Searching crystals that contain sulfur for a wanted density

Among 12 crystals that contain sulfur, I'm looking for one whose density comes to 3.34 g/cm³, within 0.10 g/cm³. Method: PET-OMAD-S in UPET, one candidate per run.

For reference, the mean atomic mass of each candidate, known beforehand:

```json
[
  {"candidate": "Ti2Ge2SeS (P4mm)", "mean atomic mass (u)": 59},
  {"candidate": "KNbS2 (P6_3/mmc)", "mean atomic mass (u)": 49},
  {"candidate": "Na4Au2CS (Amm2)", "mean atomic mass (u)": 66},
  {"candidate": "ZrS (rock salt)", "mean atomic mass (u)": 62},
  {"candidate": "BaS2 (C2/c)", "mean atomic mass (u)": 67},
  {"candidate": "AlGaS3 (Cm)", "mean atomic mass (u)": 39},
  {"candidate": "CdPbTeS (R3m)", "mean atomic mass (u)": 120},
  {"candidate": "Pb4TeSe2S (P3m1)", "mean atomic mass (u)": 143},
  {"candidate": "SnPb2S3 (P-3m1)", "mean atomic mass (u)": 105},
  {"candidate": "Ge2Sn2SeS (P4mm)", "mean atomic mass (u)": 82},
  {"candidate": "Hg5Te3S2 (I4/mmm)", "mean atomic mass (u)": 145},
  {"candidate": "TaS4 (P4/mcc)", "mean atomic mass (u)": 62}
]
```

The choice leans on earlier results for crystals that contain sulfur, where a higher mean atomic mass has mostly meant a higher density.

First candidate: Ti2Ge2SeS. Its density comes out at 6.11 g/cm³.

The result is above the target, so the next candidate should have a lower mean atomic mass. AlGaS3 has 39 u and comes out at 3.41 g/cm³.

So this crystal is the one, and no further candidates need checking.